We look for the biaxial strain in the (001) plane at which WMo3 (P2/m) has an in-plane stress of 4.85 GPa. A deviation of up to 1.00 GPa is accepted. Each run is a PET-MAD-S 1.6 calculation with UPET. Runs are only possible at -3, -1.5, +1.5 and +3 %.

Starting point: -1.5 %. This gives -5.43 GPa.

The last result is too low. The relevant physics is that more stretching needs more tensile stress. +3 % lies on the side this suggests. Its result is 10.23 GPa.

From a linear estimate, the target lies at about +1.5 %. We pick +1.5 %, the nearest available setting, and get 5.27 GPa.

The result falls within the tolerance. The search is done, with three runs in total.